For SrCaTi2O6 (I-42m), the volume per atom depends on biaxial strain in the (001) plane. The aim is a value of 11.793 Å³, within 0.020 Å³. The calculations are done with rigid-ion Morse in LAMMPS 22 Jul 2025. The settings at which a calculation may be performed are restricted to -1.6, -0.8, 0, +0.8 and +1.6 %.

Start at 0 %. The result is 11.704 Å³. So far the result was too low. It is known that stretching a crystal usually gives it more volume. That pointed to +0.8 % as the next setting. The run gave 11.806 Å³. The target is 11.793 Å³, and this is within the tolerance. We stop here. For exactly 11.793 Å³, interpolation between the runs gives about +0.698 %.